The question for this part of the work was which of 15 crystals of space group P3m1 reaches a maximum zone-centre phonon frequency without LO shift of 284.55 cm⁻¹, within 10.00 cm⁻¹. We answered it with PBEsol calculations in VASP 6.6.1, one candidate after another. Earlier calculations have already given the mean nearest-neighbour distance for every candidate, and these values are collected in the following table.

\begin{tabular}{lr}
\hline
candidate & mean nearest-neighbour distance (Å) \\
\hline
MgZn5Te6 & 2.6388 \\
YScIn2N4 & 2.1402 \\
Ca2BiI & 3.1141 \\
InAuSe2 & 2.5770 \\
NaAg2IBr2 & 2.8881 \\
Mg2AsCl & 2.5323 \\
Zn3TeS2 & 2.3645 \\
TiAl3Cu & 2.5668 \\
CdPbTeSe & 2.7563 \\
Al3BiSbAs & 2.5838 \\
ScGaAs2 & 2.5129 \\
Ta2GeSn & 2.6781 \\
RbLiS2 & 2.5992 \\
AlGa3AsP3 & 2.3720 \\
In3NiPd & 2.6805 \\
\hline
\end{tabular}

Since earlier work on crystals of space group P3m1 found that a larger mean nearest-neighbour distance usually accompanies a lower maximum zone-centre phonon frequency without LO shift, the candidates were chosen with this in mind.

1. A first calculation, for In3NiPd, yielded a maximum zone-centre phonon frequency without LO shift of 202.11 cm⁻¹.
2. With the value below the target, we moved to Mg2AsCl, whose mean nearest-neighbour distance of 2.5323 Å is smaller, and found 332.41 cm⁻¹.
3. A straight line through the last two results puts the target at a mean nearest-neighbour distance of about 2.5867 Å. Of the remaining candidates, Al3BiSbAs comes nearest with 2.5838 Å, and it gave 347.16 cm⁻¹.
4. With Al3BiSbAs, the result moved away from the target instead of toward it, a reminder that the mean nearest-neighbour distance does not decide everything. The search continued. Since the value lay above the target, the next candidate was Ta2GeSn, which has a larger mean nearest-neighbour distance of 2.6781 Å, and its calculation returned 241.92 cm⁻¹.
5. From a linear estimate based on the last two results we expected the target near a mean nearest-neighbour distance of 2.6399 Å, so we took MgZn5Te6, the closest remaining candidate at 2.6388 Å, and obtained 288.45 cm⁻¹.

The search therefore stopped with this crystal as the one being looked for.